Matching a target mean nearest-neighbour distance within crystals of space group P3m1 that contain tin

Goal: among 10 crystals of space group P3m1 that contain tin, find one whose mean nearest-neighbour distance is 2.61 Å, allowing 0.02 Å either way. We run PBEsol in GPAW 26.7.0 for one candidate at a time.

For each candidate the mean atomic mass is already available:

```json
[
  {"candidate": "MgSnPbSe3", "mean atomic mass (u)": 98},
  {"candidate": "Si5Ge4Sn3", "mean atomic mass (u)": 66},
  {"candidate": "Ni4Ag5Sn3", "mean atomic mass (u)": 94},
  {"candidate": "Si5Ge2SnC4", "mean atomic mass (u)": 38},
  {"candidate": "Al2Fe6Si3Sn", "mean atomic mass (u)": 49},
  {"candidate": "Si12SnC3", "mean atomic mass (u)": 31},
  {"candidate": "CsRbSnF6", "mean atomic mass (u)": 50},
  {"candidate": "InNiAuSn", "mean atomic mass (u)": 122},
  {"candidate": "Si4Ge3Sn5", "mean atomic mass (u)": 77},
  {"candidate": "ZrSi3SnC3", "mean atomic mass (u)": 41}
]
```

The choice is guided by a trend seen in earlier results for crystals of space group P3m1 that contain tin: the ones with a higher mean atomic mass mostly have a larger mean nearest-neighbour distance.

Our first calculation is for CsRbSnF6. The result is 2.22 Å. That is too low. The next candidate, Ni4Ag5Sn3, has a higher mean atomic mass (94 u) and gives 2.62 Å. The result falls inside the tolerance, so this crystal is the one we were after.